Which of 12 crystals that contain lanthanum has a band gap of 4.25 eV, within 0.10 eV? The band gap is calculated with PBE in ABINIT, one candidate at a time. The crystal structures were relaxed beforehand with PBEsol.

Each candidate's mean atomic mass is known beforehand and is given here.

| candidate | mean atomic mass (u) |
|---|---|
| La2ScAlO6 (Pm) | 44.6 |
| LaYAl2O6 (Imm2) | 37.8 |
| Ba2LaAg5S6 (C2/m) | 81.8 |
| LaLuAl2O6 (R32) | 46.4 |
| LaYNb2O8 (C2) | 45.1 |
| La2SO2 (P-3m1) | 68.4 |
| La2Br3Cl3 (Pm) | 78.0 |
| LaNbO4 (C2/c) | 49.3 |
| La2LuScO6 (Pm) | 59.4 |
| LaAl2BiO6 (R32) | 49.8 |
| Ba2LaAg5Te6 (C2/m) | 122.8 |
| La2O3 (P-3m1) | 65.2 |

Among crystals that contain lanthanum, a higher mean atomic mass has mostly gone with a smaller band gap in earlier results, and the search uses this as a guide. A first calculation for La2ScAlO6 gives 3.96 eV. The value is too low, so we turn to LaYAl2O6, whose mean atomic mass is lower at 37.8 u. Its result is 4.23 eV. This crystal satisfies the tolerance and is the one looked for, and the search concludes after two runs.